## Search for a target basal-plane lattice thermal conductivity at 300 K among crystals of space group I-4m2

Among 10 crystals of space group I-4m2, we searched for one with a basal-plane lattice thermal conductivity at 300 K of 2.88 W/(m K) to within 0.60 W/(m K). Each candidate was calculated in turn with PBEsol as implemented in the unnamed code.

Previous calculations give the Debye temperature of all candidates. They are summarised in the table that follows.

| candidate | elastic Debye temperature (K) |
|---|---|
| AlGa2In2Sb5 | 229.44 |
| Ga3In5Sb8 | 206.11 |
| Ga5In3Sb8 | 219.17 |
| MgHg4S5 | 179.22 |
| Mg2Zn2CdTe5 | 189.25 |
| AlGa2In2P5 | 373.39 |
| AlGa2In2As5 | 293.03 |
| Mg2Zn3SeS4 | 314.96 |
| GaIn2SbAs2 | 234.23 |
| Mg2Zn2CdSe5 | 234.20 |

In earlier results for crystals of space group I-4m2, crystals whose Debye temperature is higher mostly have a higher basal-plane lattice thermal conductivity at 300 K. We rely on this trend when selecting candidates. The first calculation, for AlGa2In2P5, gave 38.03 W/(m K). Since the value was above the target, we chose a crystal with a lower Debye temperature. The choice was MgHg4S5, at 179.22 K, which gave 1.70 W/(m K). A linear estimate based on the last two results points to a Debye temperature of about 185.53 K. The next candidate was therefore Mg2Zn2CdTe5, at 189.25 K, which gave 6.26 W/(m K). The search ended without a match. Given the results so far and the rule that guided the search, the wanted crystal should have a Debye temperature between 179.22 K and 189.25 K. None of the untried candidates falls within this interval. The closest result was that of MgHg4S5, at 1.70 W/(m K).